Locating a chosen band gap among films that contain calcium

The task is to find, among 13 films that contain calcium, one whose band gap is 2.943 eV within 0.100 eV. Candidates are calculated one by one with r2SCAN, using VASP 6.6.1. Values of the mean nearest-neighbour distance, known from earlier calculations, are available for all candidates and are gathered below.

```
candidate          crystal structure    film  mean nearest-neighbour distance (Å)
CaTiO3(001)                     Pnma   5.3 Å                                 1.94
CaBi2(001)                      Cmcm   6.8 Å                                 3.24
CaBAs(010)                      C2/m   3.6 Å                                 2.19
Ca2PI(11-20)                    R-3m  17.2 Å                                 2.93
SrCaTi2O6(100)                 I-42m  10.8 Å                                 1.98
CaAl2O4(010)                  P2_1/m   9.4 Å                                 1.93
CaCdPb(10-10)                  P-62m  20.0 Å                                 3.09
CaSi2(11-20)                    R-3m   5.7 Å                                 2.50
SrCaPCl(110)                  P4/mmm  15.2 Å                                 2.88
CaBe2As2(11-20)                P-3m1   3.9 Å                                 2.34
Ca2Si(111)              antifluorite   8.3 Å                                 3.10
CaAs(10-10)                    P-62m   4.5 Å                                 2.68
CaZrNi2Sb2(11-20)                R3m   6.5 Å                                 2.57
```

In the search that follows, one guide is the trend seen earlier for films that contain calcium: where the mean nearest-neighbour distance is larger, the band gap is mostly smaller. The search starts with CaSi2(11-20). Its band gap is 0.000 eV. Since the value falls short of the target, the search moves to CaAl2O4(010), whose mean nearest-neighbour distance of 1.93 Å is smaller. Its result is 4.620 eV. The linear estimate from the last two results is a mean nearest-neighbour distance of about 2.14 Å. Closest to this among those left is CaBAs(010) at 2.19 Å, giving 0.000 eV. A linear estimate from the two latest results places the target near a mean nearest-neighbour distance of 2.02 Å. Among the remaining candidates, SrCaTi2O6(100) (1.98 Å) is closest, and its result is 2.979 eV. That matches the target of 2.943 eV within the tolerance, so this is the crystal that was looked for.